# Target band gap search in crystals of two elements

This search goes through 13 crystals of two elements, calculating the band gap of each in turn with B3LYP in VASP 6.6.1, until one reaches 3.0 eV within 0.2 eV. Geometries come from an earlier relaxation with PBEsol.

Known values of mean atomic mass for the candidates are as follows.

```
candidate    structure  mean atomic mass (u)
TiO2          P4_2/mnm                 26.62
Sc2O3             R-3c                 27.58
TiO2            P3_121                 26.62
AlP        zinc blende                 28.98
SnO2          P4_2/mnm                 50.24
AlAs              Pa-3                 50.95
Si3N4            Fd-3m                 20.04
Sb2O5           P2_1/c                 46.22
SnO2            P6_222                 50.24
Si3Sn             Fmm2                 50.74
Ca3Sb2           P-3m1                 72.75
GaSb          wurtzite                 95.74
HfO2          I4_1/amd                 70.16
```

Guiding the choice is a trend from earlier results for crystals of two elements: those with a higher mean atomic mass mostly have a smaller band gap.

The first candidate is AlAs, and its band gap comes out as 1.5 eV. With the value too low, AlP is tried next for its lower mean atomic mass of 28.98 u. Result: 3.0 eV. That matches the target of 3.0 eV, so this is the crystal the search was looking for. Total: two runs.